## Finding the strain along [0001] under uniaxial stress that gives PbTiO3 (R3m) the right minimum direct gap

To settle which strain along [0001] under uniaxial stress yields a minimum direct gap of 4.04 eV for PbTiO3 (R3m), within 0.02 eV, a series of PBEsol0 calculations was run in VASP. These calculations started from structures already relaxed with PBEsol. Runs are available at -2, -1, 0, +1 and +2 % and at no other settings.

To begin with, a run at -2 % gives 3.95 eV.

The search began at the edge of the range, where the result turned out too low. That narrowed the options to settings on one side only, and the following run, with 0 %, gives 4.11 eV.

Fitting a straight line to the last two points puts the target near -0.9 %. At -1 %, the nearest setting available, the result is 4.03 eV.

The result sits close enough to the target to count as a hit, and the search finishes after three runs.

The following table brings all of the runs together, keeping the order in which they were done.

| strain (%) | minimum direct gap (eV) |
|---|---|
| -2 | 3.95 |
| 0 | 4.11 |
| -1 | 4.03 |